I searched 14 crystals that contain copper for a density of 5.99 g/cm³, allowing 0.20 g/cm³. The calculations were made with PBEsol in Quantum ESPRESSO, one candidate after another. The mean atomic mass is already known for every candidate and is listed below:

| candidate | mean atomic mass (u) |
|---|---|
| CoCuSn2 (P-3m1) | 89.97 |
| Ba2CuHgO4 (P4/mmm) | 75.35 |
| Al2CuIr (P4/mmm) | 77.43 |
| AlIn2Cu3O6 (P-3m1) | 45.27 |
| InCuO (C2/m) | 64.79 |
| Al2Cu2Ag (R3m) | 57.79 |
| LiCu7O4 (C2/m) | 42.98 |
| CuAgB2H8 (P3m1) | 16.76 |
| Al6NiCu2Ru3 (Cmmm) | 54.24 |
| TiCu2AgW (I4mm) | 93.33 |
| Al2CuRh (P2/m) | 55.10 |
| NiCuPdSn (F-43m) | 86.84 |
| ZrNiCu (P-62m) | 71.15 |
| Al2Cu (P2_1/m) | 39.17 |

To choose the next candidate, I relied on earlier results for crystals that contain copper: those with a higher mean atomic mass mostly show a higher density.

The search began with NiCuPdSn, which gave 10.19 g/cm³.

The result being too high, the next candidate was AlIn2Cu3O6, which has a lower mean atomic mass (45.27 u). It gave 6.10 g/cm³.

That result identifies the crystal I was looking for, and no further candidates were examined.